In search of the right share of S replaced by Se: the volume per atom of S (Pm-3m)

The aim here is to find the share of S replaced by Se at which S (Pm-3m) attains a volume per atom of 17.7 Å³, to within 0.3 Å³. The answer comes from calculations with AM05, run in VASP. Within this study, a crystal can be computed at 0, 25, 50, 75 and 100 % only.

The first run, at 0 %, gives 16.4 Å³. The search began at the very edge of the available settings, and that first result fell short. The next step was therefore 50 %, and it produced 19.1 Å³. A linear estimate from the two most recent results points to roughly 24 %. The closest setting that can be used is 25 %, and it yields 17.8 Å³. That is close enough to the target of 17.7 Å³, so the search stops after three runs.